Calculations with PET-OMat-S in UPET are made one candidate at a time, to find which of 12 crystals of three elements has a density of 5.64 g/cm³, within 0.30 g/cm³. Already on hand for all candidates is the mean atomic mass, given below.

```
candidate,structure,mean atomic mass (u)
Cu3Au3Sn2,Amm2,127.37
V2AsP,Amm2,51.95
Cu6PtAs,Fm-3m,81.41
TaV2W,Heusler,116.67
YAl2N3,Cm,30.82
Fe5SiB2,I4/mcm,41.12
LiSb3O8,P2_1/c,41.68
In4CuAu,P4/mmm,119.97
Y2Mg3Cd5,Amm2,81.28
NiPdSi,P6_3/mmc,64.40
MgSO4,Cmcm,20.06
Si7Ge3Sn4,Imm2,63.52
```

Previous results offer a hint for crystals of three elements: where the mean atomic mass is higher, the density is mostly higher too.

To begin, MgSO4 is calculated. Its density is 2.89 g/cm³. To bring the value up, a crystal with a higher mean atomic mass is chosen: LiSb3O8, at 41.68 u. It gives 5.87 g/cm³. Done: LiSb3O8 gives 5.87 g/cm³, which meets the target after two runs.